**Tuning the biaxial strain in the (001) plane to reach a chosen density in Hg2SeS (Cm)**

The goal is a density of 7.933 g/cm³ for Hg2SeS (Cm), within 0.010 g/cm³. We look for the biaxial strain in the (001) plane that gives it. The runs use LDA in CP2K. The catch is that runs exist for -1.2, 0, +1.2 and +2.4 % and for nothing in between.

Start with +1.2 %. The value comes out at 7.988 g/cm³.

Right now we are too high. From physics, stretching a crystal usually lowers its density. So the next run should use +2.4 %. That run gives 7.930 g/cm³. This meets the target 7.933 g/cm³ within the tolerance. No more runs are needed.